This section seeks the biaxial strain in the (110) plane that brings the minimum direct gap of AlAgSe2 (I-42d) to 2.157 eV within 0.010 eV, using a series of HSE06@PBE calculations in GPAW. The crystal structures had been relaxed beforehand with PBE. The set of settings at which calculations were possible is limited to -3, -1.5, 0, +1.5 and +3 %.

The search begins at 0 %, where the value obtained is 2.108 eV. Being too low, the first value calls for a second run, since the appropriate direction cannot be inferred from one result. At +3 %, the value is 2.001 eV. On a linear estimate from the last two points, the target should be reached at roughly -1.4 %. At -1.5 %, the nearest setting available, the calculation gives 2.153 eV. Since this agrees with the target of 2.157 eV to within the tolerance, the search concludes after three runs.